Here we search 9 crystals that contain iron for one whose shear modulus comes to 201 GPa within 1 GPa. Calculations with MACE-MPA-0 in MACE 0.3.16 are run for one candidate at a time.

For each candidate, the volume per atom is known from previous calculations. These values are collected here.

| candidate | volume per atom (Å³) |
|---|---|
| Fe2Co3Pt3 (R3m) | 13.39 |
| Mn2FeCo2 (I4/mmm) | 10.85 |
| CrFeB8 (P2/m) | 7.29 |
| FeNi4 (C2/m) | 11.12 |
| FeCo2WP2 (Pmn2_1) | 11.43 |
| MgGa6Fe6 (P6/mmm) | 14.07 |
| FeNi3S8 (R-3) | 14.17 |
| MnFe2Co2Ni (P4/mmm) | 11.82 |
| Li2NbFe3O8 (R-3m) | 11.58 |

For crystals that contain iron, earlier results show that the volume per atom and the shear modulus mostly move in opposite directions, so that a larger volume per atom goes with a lower shear modulus. We used this trend to pick the next candidate.

Our first choice is FeCo2WP2, with a calculated shear modulus of 96 GPa. This is too low, so we next take a crystal with a smaller volume per atom: CrFeB8, whose volume per atom is 7.29 Å³. It gives 201 GPa. With this result the crystal meets the requirement, and the search stops.